We search 10 crystals of space group Fm-3m for a formation energy of −2.9121 eV/atom, within 0.1000 eV/atom. Each candidate is calculated in turn with optB88-vdW in VASP 6.6.1.

The mean nearest-neighbour distance of each candidate is known from earlier calculations:

| candidate | mean nearest-neighbour distance (Å) |
|---|---|
| Y6Al2O | 2.58 |
| Ba2YSbO6 | 2.23 |
| YMg3 | 3.15 |
| Ba2LaSbO6 | 2.26 |
| Y6Al2N | 2.58 |
| Y6Al2C | 2.61 |
| Ba2LuSbO6 | 2.22 |
| LaMg3 | 3.23 |
| SrMg3 | 3.31 |
| CaMg3 | 3.22 |

In earlier results for crystals of space group Fm-3m, mean nearest-neighbour distance and formation energy mostly rise together. We pick candidates with this in mind. We start with Ba2YSbO6, which gives −3.0231 eV/atom. This is too low. A crystal with a larger mean nearest-neighbour distance is next: Ba2LaSbO6, with 2.26 Å. It gives −2.9269 eV/atom. This meets the target of −2.9121 eV/atom. The search ends here.